The target is a mean nearest-neighbour distance of 1.867 Å for Al5GaN6 (P3m1), with an accepted deviation of 0.002 Å. The required biaxial strain in the (0001) plane is found from a series of PBEsol calculations in the unnamed plane-wave code. Only the settings -4.5, -3, -1.5 and 0 % are available for runs.

The first run is made at 0 % and gives 1.899 Å.
The value obtained so far is too high. Since stretching a crystal usually moves its atoms apart, the next run is made with −3 %, which gives 1.867 Å.
The target is thereby met within the tolerance, so no further runs are made.